### KF (rock salt): adjusting biaxial strain in the (001) plane to reach a target band gap

We look for the biaxial strain in the (001) plane that brings the band gap of KF (rock salt) to 6.759 eV, within 0.020 eV, calculating each setting with r2SCAN in Quantum ESPRESSO. All structures used here come from a prior relaxation with PBEsol. The settings available for the runs are -1.5, 0, +1.5 and +3 %, and no others.

The search opens with a run at 0 %, which gives 6.911 eV. Since the value is too high and one run cannot tell the direction, we also run at +3 %. The result is 6.610 eV. From the last two runs, a linear estimate points to +1.5 %. Rounding to the nearest available setting, we run at +1.5 % and obtain 6.759 eV. That result is close enough to the target of 6.759 eV, and we stop after three runs.